Candidates for a given band gap among crystals that contain magnesium

It is to be found which of 12 crystals that contain magnesium reaches a band gap of 3.09 eV to within 0.20 eV. For this, HSE06 calculations in VASP are run on one candidate at a time. Relaxation of the crystal structures was carried out earlier with PBEsol. For all candidates, the mean atomic mass is known in advance. The values are given in the following table.

| candidate | mean atomic mass (u) |
|---|---|
| Mg4GaCuO6 (P2/m) | 27 |
| MgHgSe2 (P-4m2) | 96 |
| CaMgTe2 (P3m1) | 80 |
| MgZnHgS3 (P3m1) | 64 |
| MgZnCd2O4 (P3m1) | 47 |
| MgZnO2 (P4/mmm) | 30 |
| MgAl2C2 (P-3m1) | 20 |
| MgZn3TeS3 (P3m1) | 56 |
| Li2MgC2O6 (R-3) | 14 |
| LiMgAs (P4/nmm) | 35 |
| MgNb2O6 (C2/m) | 34 |
| SrMg2O3 (Immm) | 31 |

The selection is guided by a trend seen in earlier results for crystals that contain magnesium: where the mean atomic mass is higher, the band gap is mostly smaller.

A first calculation was made for MgHgSe2, giving 1.33 eV. The value is too low. The search moves to a lower mean atomic mass. For CaMgTe2, with 80 u, the result is 3.12 eV. With this result, the crystal sought is identified, and the search is stopped.